Setting the lattice parameter c of BaAl2O4 (P6_322) by adjusting the share of Al replaced by Ga

At what share of Al replaced by Ga does BaAl2O4 (P6_322) reach a lattice parameter c of 8.9315 Å, to within 0.0100 Å? Calculations with PBEsol in the unnamed code answer this. Any answer must be taken from the settings that can actually be run, which are 0, 25, 50, 75 and 100 %.

We start at 0 %, which gives 8.8760 Å.

The first run used the setting at one end of the range, and its value came out too low. That leaves only the settings on one side, so 25 % is tried next. It gives 8.9300 Å. This meets the target of 8.9315 Å within the tolerance, so no further runs are needed.